For VSnSe4 (single layer), the mean nearest-neighbour distance depends on the biaxial strain in its plane. We look for the setting that gives 2.5871 Å, within 0.0008 Å, using PW91 in SIESTA. Not every setting can be computed. The runs are limited to -0.75, 0, +0.75 and +1.5 %.

A first calculation at 0 % gives 2.5847 Å. Here the result is too low. Since stretching a crystal usually moves its atoms apart, we can tell where to look rather than guess. The next run uses +0.75 %, and it yields 2.5887 Å. The settings 0 % and +0.75 % are neighbours, and the target of 2.5871 Å lies between their results. Neither result is within the tolerance, though. The closest is +0.75 %, with 2.5887 Å. A straight line between the two results reaches the target at about +0.45 %.